The target is a lattice parameter c of 11.10 Å for SnBiSbS4 (I-4m2), within 0.01 Å. We calculate with PBE in VASP to locate the pressure that gives it. Runs are available at 0, 1, 2 and 3 GPa and at no other setting.

At 0 GPa, the first calculation yields 11.27 Å.

The value so far is too high. Since pressure usually shortens the lattice parameters, the search moves to 2 GPa, which gives 11.10 Å.

The result lies within the tolerance, which ends the search after two runs.